I looked for the strain along [0001] under uniaxial stress at which the volume per atom of TaAl5 (R-3c) reaches 15.82 Å³, within 0.01 Å³, by calculating it with LDA in VASP. Only 0, +0.75, +1.5 and +2.25 % can be used as settings.

At +0.75 %, the first calculation yields 15.77 Å³. At this point the result was too low. It is known that stretching a crystal usually gives it more volume, so the next run used +2.25 % and gave 15.88 Å³.

A straight line through the last two runs reaches the target at about +1.43 %. The nearest available setting is +1.5 %, which gives 15.82 Å³. This is within the tolerance of the target, so I stopped the search here.